### Screening crystals that contain antimony for a chosen transverse speed of sound

The question here is which of 11 crystals that contain antimony has a transverse speed of sound of 2.60 km/s, within 0.04 km/s. We calculate the transverse speed of sound one candidate at a time with PET-MAD-S 1.6 in UPET. We start from what earlier calculations tell us about the volume per atom of each candidate:

```
candidate     structure  volume per atom (Å³)
Ga4GeSb2Se        I-42m                26.389
Al3SbAs2           P3m1                25.043
Al2Ga3In3Sb8         Cm                31.305
GaIn3Sb3As         Amm2                31.732
AuSbTe2             R3m                27.573
Al3GaSb4             Pm                29.385
Al3SbAsP           P3m1                24.166
In3SbAs2          I-4m2                30.482
Al3GaSb3As          R3m                27.675
Ga4Sb2AsP          P3m1                25.139
Ga4Sb3As          P-43m                27.312
```

For crystals that contain antimony, earlier results suggest that a larger volume per atom mostly goes with a lower transverse speed of sound. That tells us which candidate to try.

We start with Al2Ga3In3Sb8, and its transverse speed of sound comes out as 2.13 km/s.

This is below the target. The next crystal is Al3GaSb4, whose volume per atom of 29.385 Å³ is smaller. It gives 2.50 km/s.

As the result falls short of the target, Al3GaSb3As, with a smaller volume per atom of 27.675 Å³, is calculated next and gives 2.60 km/s.

This is the crystal we were looking for, so the search ends here.